### Search among crystals that contain gold for a crystal with the wanted density

This search looks for a crystal with a density of 16.23 g/cm³, within 0.50 g/cm³, among 15 crystals that contain gold. Each candidate in turn gets an optB88-vdW calculation in VASP. The table below lists the known mean atomic mass for every candidate.

```
candidate  structure  mean atomic mass (u)
AuSb2       fluorite                   147
AuPt2         I4/mmm                   196
Sr2AuAs      Heusler                   112
BeAu2SnS4        I-4                    81
In3Ni2Au        Cmmm                   110
AuBiO2          P4mm                   109
Au5W3          Im-3m                   192
AlAu2         I4/mmm                   140
AuPd2SnSb       P3m1                   130
CuAuSn8         C222                   121
Mg2AuAs      Heusler                    80
KAuBr2         P-3m1                    99
In2Ag9Au        Cmmm                   116
AgAu          P4/mmm                   152
MgAu       CsCl type                   111
```

Earlier results for crystals that contain gold show that those with a higher mean atomic mass mostly have a higher density. This guides the choice of the next candidate.

For the first candidate, In3Ni2Au, the calculation yields a density of 9.44 g/cm³. Too low, so we turn to AgAu, whose mean atomic mass of 152 u is higher. It gives 14.27 g/cm³. This is too low, so the next candidate has a higher mean atomic mass: Au5W3, at 192 u. It gives 18.50 g/cm³. After three runs, the search stops without a crystal that meets the target of 16.23 g/cm³. The trend in the results and the guiding rule point to mean atomic mass between 152 u and 192 u. No remaining candidate lies in that interval. AgAu comes closest, with 14.27 g/cm³.